# Crystals of two elements: selection by refractive index

Calculations with r2SCAN+D3(BJ) in the unnamed plane-wave code, made for one candidate at a time, are used to identify which of 12 crystals of two elements has a refractive index of 1.72, within 0.04. The following table lists the band gap of each candidate, known from earlier calculations.

```json
[
  {"candidate": "GeSe2 (I-42d)", "band gap (eV)": 1.849},
  {"candidate": "SrCl2 (fluorite)", "band gap (eV)": 5.985},
  {"candidate": "Ge3N4 (I-43d)", "band gap (eV)": 2.490},
  {"candidate": "TiO2 (rutile)", "band gap (eV)": 2.228},
  {"candidate": "TeO3 (R-3c)", "band gap (eV)": 2.034},
  {"candidate": "SiN (Pnnm)", "band gap (eV)": 2.055},
  {"candidate": "GeO2 (Pbcn)", "band gap (eV)": 2.912},
  {"candidate": "AlP (zinc blende)", "band gap (eV)": 1.901},
  {"candidate": "TiO2 (Fd-3m)", "band gap (eV)": 3.805},
  {"candidate": "BeSe (zinc blende)", "band gap (eV)": 3.088},
  {"candidate": "BaO (NiAs type)", "band gap (eV)": 2.906},
  {"candidate": "WSe2 (P6_3/mmc)", "band gap (eV)": 1.119}
]
```

Earlier results for crystals of two elements show that those with a larger band gap mostly have a lower refractive index, and this guides the choice.

Calculation begins with BeSe, which gives 2.36.

A larger band gap is needed after this high result, and TiO2 (Fd-3m), at 3.805 eV, is calculated next, giving 1.73.

Since its value falls within the tolerance, this crystal is the one sought.